Tuning the transverse strain of SnPb3Te3Se (P4/mmm) by strain along [110] under uniaxial stress

The search concerns SnPb3Te3Se (P4/mmm) and asks which strain along [110] under uniaxial stress brings its transverse strain to 0.037 %, within 0.004 %. The answer is obtained from PBEsol calculations in VASP. Calculations are available only at -1, -0.5, +0.5 and +1 %.

Starting at -1 %, the calculation gives 0.045 %.
So far the result is too high. It is known that a crystal that is stretched in one direction usually shrinks across it. The search therefore moves to +0.5 %, and the result there is -0.022 %.
The target lies between the results at -1 % and +0.5 %, so the next run is made at -0.5 %, between the two. It gives 0.023 %.
No available setting meets the target. The results for the adjacent settings -1 % and -0.5 % bracket 0.037 %, yet both fall outside the tolerance. The nearest result is that of -1 %, namely 0.045 %, and a straight line between the two results reaches the target at roughly -0.82 %.